The search looks among 11 crystals that contain rhodium for one with a linear thermal expansion coefficient at 300 K of 11.2 ×10⁻⁶/K, within 0.2 ×10⁻⁶/K. Each candidate is calculated in turn with PBEsol in Quantum ESPRESSO 7.5. The table lists the candidates with their bulk modulus. The values come from earlier calculations.

\begin{tabular}{lrr}
\hline
candidate & structure & bulk modulus (GPa) \\
\hline
BeRh & CsCl type & 229.53 \\
Al2CuRh & P4/mmm & 167.45 \\
RhTe & NiAs type & 146.15 \\
MgRh & CsCl type & 128.62 \\
ScAlRh2 & P4/mmm & 180.26 \\
NbRh3 & Cu3Au type & 283.93 \\
Li2InRh & F-43m & 80.16 \\
NbRh & P4/mmm & 244.67 \\
Al3RhRu2 & P-3m1 & 218.46 \\
Al4Rh3Ir & Im-3m & 221.57 \\
InRh & CsCl type & 175.55 \\
\hline
\end{tabular}

Earlier results for crystals that contain rhodium show that those with a higher bulk modulus mostly have a smaller linear thermal expansion coefficient at 300 K. This trend guided the choice of candidates.

Al3RhRu2 is calculated first. Its linear thermal expansion coefficient at 300 K comes out as 7.8 ×10⁻⁶/K.

The result is below the target. So the next candidate has a lower bulk modulus: MgRh, at 128.62 GPa. It gives 11.9 ×10⁻⁶/K.

The last two results define a straight line. It reaches the target near a bulk modulus of 143.96 GPa. RhTe, with 146.15 GPa, is closest. It yields 11.1 ×10⁻⁶/K.

This crystal is the one sought. The search needed three runs in total.